Dependence of the mean nearest-neighbour distance of Al2GaAsP2 (P3m1) on biaxial strain in the (0001) plane

Calculations with PET-MAD-S 1.6 in UPET were used to establish at which biaxial strain in the (0001) plane the mean nearest-neighbour distance of Al2GaAsP2 (P3m1) comes to 2.399 Å, with a tolerance of 0.001 Å. No settings other than 0, +1, +2 and +3 % are accessible in the calculations.

At 0 %, the first calculation yielded 2.382 Å. Because stretching a crystal usually moves its atoms apart, a result that is too low indicates on which side the next setting lies. +2 % was therefore run, giving 2.394 Å.

A linear estimate from the last two results places the target near +2.8 %. The closest available setting is +3 %, which gave 2.399 Å. This lies within the tolerance, and the search was completed.